# Biaxial strain in the (100) plane needed for a chosen maximum atomic spin moment in NbVO4 (Cmmm)

Question: at which biaxial strain in the (100) plane does the maximum atomic spin moment of NbVO4 (Cmmm) reach 1.622 μB, within 0.005 μB? We answer this with PBE calculations in VASP 6.6.1. Only the settings -1, -0.5, 0, +0.5 and +1 % are available for runs.

We start at 0 %. The result is 1.596 μB. We are below the target. With one point the direction is unclear, so the next run is at −1 %. It yields 1.547 μB. Drawing a straight line through the last two results gives about +0.53 %. The next run is at +0.5 %, the nearest option. The result is 1.620 μB. That is close enough to 1.622 μB. We stop after three runs.